**Crystals of space group Pnnm that contain oxygen: a search by formation energy**

Task: among 13 crystals of space group Pnnm that contain oxygen, find one with a formation energy of -2.24 eV/atom, within 0.05 eV/atom. Each candidate is calculated in turn with PBE+U in VASP.

Earlier calculations give the volume per atom of each candidate. The table lists them.

\begin{tabular}{lr}
\hline
candidate & volume per atom (Å³) \\
\hline
Rb2Fe6O7 & 14.62 \\
Al2Fe3O6 & 11.92 \\
Mn2FeB2O6 & 10.69 \\
MnCr2Ge2O6 & 12.85 \\
Na2LiVO3 & 13.53 \\
V2MnBe2O6 & 9.96 \\
Cs2Ni6O7 & 13.80 \\
K3YMn2O6 & 19.51 \\
K3VB2O6 & 13.35 \\
K2Co6O7 & 13.47 \\
V3InO8 & 13.52 \\
Na4FeB2O6 & 12.64 \\
Rb2Ni6O7 & 12.98 \\
\hline
\end{tabular}

The rule for crystals of space group Pnnm that contain oxygen is simple. A larger volume per atom mostly comes with a higher formation energy. So volume per atom guides the search.

The calculation for Rb2Ni6O7 comes first. It gives a formation energy of -1.12 eV/atom.

The value is too high. A smaller volume per atom should help, so we try V2MnBe2O6 (9.96 Å³). It gives -2.59 eV/atom.

From the last two results, a straight line points to a volume per atom near 10.68 Å³. Mn2FeB2O6 is nearest among the rest, at 10.69 Å³. It gives -2.35 eV/atom.

Draw a straight line through the last two results. It meets the target at a volume per atom of about 11.02 Å³. So we try Al2Fe3O6, whose volume per atom is 11.92 Å³. It gives -2.24 eV/atom.

The result meets -2.24 eV/atom. This is the crystal we sought, found after four runs.